The biaxial strain in the (10-10) plane that gives MgZn2O3 (P3m1) a chosen mean nearest-neighbour distance

The target is a mean nearest-neighbour distance of 1.9738 Å for MgZn2O3 (P3m1), within 0.0010 Å. The setting to vary is biaxial strain in the (10-10) plane. Each run uses rigid-ion Morse in LAMMPS 22 Jul 2025. The settings at which a calculation may be performed are restricted to -3, -1.5, 0, +1.5 and +3 %.

The search begins at -1.5 %. There the value is 1.9627 Å.

So far the result was too low. It is known that stretching a crystal usually moves its atoms apart. That pointed to 0 % as the next setting. The run gave 1.9688 Å.

Draw a straight line through the last two results. It meets the target near +1.2 %. The closest setting is +1.5 %, which gives 1.9744 Å.

This is within the tolerance. The search ends here.